For 9 crystals of three elements, the task is to find one whose longitudinal speed of sound equals 7.3 km/s within 0.2 km/s, by calculating the longitudinal speed of sound of single candidates in UPET with PET-OMAD-S.

Values of mean nearest-neighbour distance from earlier calculations are given for all candidates in the following table.

```
candidate	structure	mean nearest-neighbour distance (Å)
ScInPd2	Heusler	2.81
CsLuS2	R-3m	2.88
CsLi3S2	P-3m1	2.48
Li2AlPb	P4/mmm	2.88
Zr5MoN6	P-6m2	2.23
ZrW3N4	Pm-3m	2.18
Sc3AlN4	I4/mmm	2.15
PbSb2O6	P-31m	2.07
Ti2FeRe	P4/mmm	2.61
```

The choice of candidates is guided by earlier results for crystals of three elements, in which a larger mean nearest-neighbour distance mostly goes with a lower longitudinal speed of sound. Starting with Li2AlPb, a value of 3.3 km/s was obtained. Being below the target, the result points to a smaller mean nearest-neighbour distance. For Zr5MoN6 (mean nearest-neighbour distance 2.23 Å), the calculation gave 7.3 km/s. This crystal reproduces 7.3 km/s within the tolerance and is therefore the one that was looked for.